The aim here is to find the share of Br replaced by Cl at which the maximum zone-centre vibration frequency of CsSnBr3 (Pnma) reaches 189.17 cm⁻¹, within 0.50 cm⁻¹. Calculations with r2SCAN in the unnamed code provide the answer. Runs are available at 0, 16.7, 58.3, 91.7 and 100 % and at no other settings.

Starting at 16.7 %, the calculation returns 190.15 cm⁻¹.

The result lies above the target. To find out which way to go, a second run is made at 91.7 %, and it gives 277.36 cm⁻¹.

Going that way made things worse, so the search switches sides and lands at 0 %, with a result of 188.90 cm⁻¹.

The result sits close enough to the target to count as a hit, and the search finishes after three runs.

To reach exactly 189.17 cm⁻¹, interpolation between the runs points to about 3.61 %.